Here we search among 9 crystals of space group I-4m2 that contain tin for one with a minimum optical phonon frequency of 90 cm⁻¹, within 3 cm⁻¹. Each candidate is calculated in turn with PBEsol in VASP. Before starting, we gather the bulk moduli of the candidates from earlier calculations, as shown in the table below.

\begin{tabular}{lr}
\hline
candidate & bulk modulus (GPa) \\
\hline
Si9Sn & 86.34 \\
Si3GeSn2 & 66.62 \\
HfSi2SnO8 & 216.97 \\
Si3Ge5Sn2 & 67.87 \\
CuAg2Sn & 106.28 \\
Si5Sn & 81.38 \\
Si4GeSn & 77.45 \\
ZrSi2SnO8 & 208.93 \\
TiSi2SnO8 & 221.45 \\
\hline
\end{tabular}

For crystals of space group I-4m2 that contain tin, earlier results suggest that the minimum optical phonon frequency is mostly higher where the bulk modulus is higher. We let this guide the search.

1. We start with Si3Ge5Sn2, which gives 40 cm⁻¹.
2. To bring the result up, we choose ZrSi2SnO8, whose bulk modulus is higher at 208.93 GPa. The calculation gives 129 cm⁻¹.
3. The value is too high. Si9Sn has a lower bulk modulus, namely 86.34 GPa, so it comes next, giving 68 cm⁻¹.
4. The value is too low. CuAg2Sn has a higher bulk modulus, namely 106.28 GPa, so it comes next, giving 90 cm⁻¹.

Its value matches the target of 90 cm⁻¹ within the tolerance, so this is the crystal the search was meant to find.